Biaxial strain in the (001) plane needed to reach a target band gap in CdCuAgSiTe4 (I-4)

The task is to find the biaxial strain in the (001) plane at which CdCuAgSiTe4 (I-4) has a band gap of 0.65 eV, to within 0.01 eV. The calculations use r2SCAN in VASP. Calculations are available only at the following settings: -0.8, 0, +0.8 and +1.6 %.

The first run, at 0 %, gives 0.62 eV. Too low so far. A second point is needed to see the direction, and the run at +1.6 % gives 0.53 eV. A linear estimate from the last two results puts the target near -0.53 %. We run the closest available setting, -0.8 %, and obtain 0.65 eV. This meets the target within the tolerance, and the search stops after three runs.